# Which pressure puts the minimum direct gap of Y2AlIn2N5 (Imm2) where we want it

We want the pressure at which Y2AlIn2N5 (Imm2) has a minimum direct gap of 1.68 eV, give or take 0.02 eV. The runs below use PBE in VASP. Only the following settings are available for the runs: 0, 3, 6 and 9 GPa.

Starting at 0 GPa, the run gives 1.44 eV. The first run already used the setting at the end of the range, and the value came out too low. That leaves only the settings on one side to try, so the next run was 6 GPa. It gave 1.67 eV. The result is within the tolerance around the target, which ends the search after two runs.